The aim is to find the biaxial strain in the (001) plane at which MnCo2Si (Heusler) has a volume per atom of 10.858 Å³, to within 0.020 Å³. Calculations were performed with PBEsol using the unnamed plane-wave code. The search is restricted to the computed settings, namely -2.4, -1.2, 0, +1.2 and +2.4 %.

Starting at 0 %, the value obtained is 10.743 Å³. As stretching a crystal usually gives it more volume, and the value obtained so far was too low, the search continued with +2.4 %. The result was 10.992 Å³.

On a straight line through the last two results, the target lies at approximately +1.1 %. At +1.2 %, the closest available setting, the value is 10.865 Å³. The target is reached at +1.2 %, where the result is 10.865 Å³, after three runs.